## Finding the biaxial strain in the (111) plane that gives V3Si (Pm-3n) its target maximum zone-centre phonon frequency without LO shift

The question for V3Si (Pm-3n) is at which biaxial strain in the (111) plane its maximum zone-centre phonon frequency without LO shift reaches 350.5 cm⁻¹, within 0.4 cm⁻¹. We answer it with PBEsol calculations in the unnamed code. The settings available for runs are -0.5, 0, +0.5 and +1 %, and only those.

At 0 %, the first result is 351.8 cm⁻¹. Since the result is too high and a single run gives no direction, we add a run at +0.5 %, which gives 351.2 cm⁻¹. From the last two runs, a linear estimate lands at about +1.08 %. The closest setting we can use is +1 %. Result: 350.3 cm⁻¹. That is inside the tolerance, so the search stops here after three runs.